The task is to find, among 13 crystals that contain cadmium, one whose transverse speed of sound is 1.63 km/s to within 0.06 km/s. Each candidate is calculated in turn with SevenNet-0+D3(BJ) in SevenNet 0.13.0.

Earlier calculations provide the volume per atom for all candidates, listed here.

```
candidate,volume per atom (Å³)
ZnCd2O3 (Imm2),15.0
Cd2HgF6 (C2/m),13.8
HgCdTe2 (Cm),35.0
MgCdSn2O6 (R3),12.3
Mg2Zn3Cd2Se7 (R3m),25.3
CsCdCO3F (P-6m2),15.9
Cd4SiSnO8 (F-43m),13.1
ZnBe2Cd3S6 (P1),19.9
MgZnCd2Se4 (P3m1),26.5
MgCdHgO3 (Cm),15.3
MgIn4CdO8 (F-43m),13.7
Mg2Zn3Cd2S7 (R3m),21.8
MgCdHg2Te4 (Pc),34.6
```

We can use what is known about crystals that contain cadmium. In earlier results, those with a larger volume per atom mostly had a lower transverse speed of sound, and we choose the next candidate accordingly.

We start with ZnCd2O3. Its transverse speed of sound is 1.87 km/s.

The result is above the target, so the next candidate should have a larger volume per atom. We take ZnBe2Cd3S6, whose volume per atom is 19.9 Å³, and get 2.44 km/s.

Here the rule of thumb fails: ZnBe2Cd3S6 takes us further from the target. The volume per atom alone does not decide the result, but we continue. To bring the result down, we pick a crystal with a larger volume per atom, namely MgCdHg2Te4 at 34.6 Å³. The calculation gives 1.11 km/s.

From the last two results, a straight line suggests a volume per atom of roughly 28.9 Å³. Among the candidates still open, MgZnCd2Se4 is closest with 26.5 Å³. It gives 1.60 km/s.

That is within the tolerance, so this crystal is the one we wanted.